For Zr5HfN6 (C2/m), the density should come to 8.22 g/cm³, within 0.01 g/cm³, and the task is to find the biaxial strain in the (010) plane that does this. Calculations are made with r2SCAN in VASP 6.6.1. For reference, the settings that can be run are -0.75, 0, +0.75 and +1.5 %. Values in between cannot be computed directly.

At 0 % the result is 8.30 g/cm³. The value so far is too high. Since stretching a crystal usually lowers its density, the next run moves to +1.5 %, which gives 8.14 g/cm³.

A linear estimate from the last two points puts the target near +0.75 %. I run at +0.75 %, the closest setting, and get 8.22 g/cm³. The target of 8.22 g/cm³ is now met within the tolerance, so the search ends after three runs.